The pressure at which Si7C5 (P3m1) reaches a desired volume per atom

This search asks which pressure gives Si7C5 (P3m1) a volume per atom of 11.743 Å³, to within 0.020 Å³. Each step is an MEAM calculation in LAMMPS. We can compute the crystal only at 0, 1.5, 3, 4.5 and 6 GPa.

At 4.5 GPa, the calculation returns 11.401 Å³. The current value is too low. It is known that pressure lowers the volume per atom, so the search shifts to 3 GPa and finds 11.511 Å³. Fitting a straight line to the last two runs, we expect the target at about -0.2 GPa. The run at 0 GPa, the nearest setting, returns 11.742 Å³. The value falls inside the tolerance around the target, which ends the search after three runs.